### The strain along [010] under uniaxial stress at which MnTe (Cmc2_1) reaches a given volume per atom

For MnTe (Cmc2_1), the question is which strain along [010] under uniaxial stress brings the volume per atom to 29.154 Å³, within 0.010 Å³. Runs with PBEsol in VASP settle it. For this question the available settings are -0.75, 0, +0.75 and +1.5 %, and the answer must be drawn from among them.

Starting at −0.75 %, we find 28.958 Å³. The value so far is too low. Since stretching a crystal usually gives it more volume, the next setting lies on the side that corrects this, and it is +0.75 %. It gives 29.104 Å³. Drawing a straight line through the last two results, we expect the target at about +1.26 %. The closest setting we can use is +1.5 %. It gives 29.157 Å³. That is within the tolerance, and the search stops here.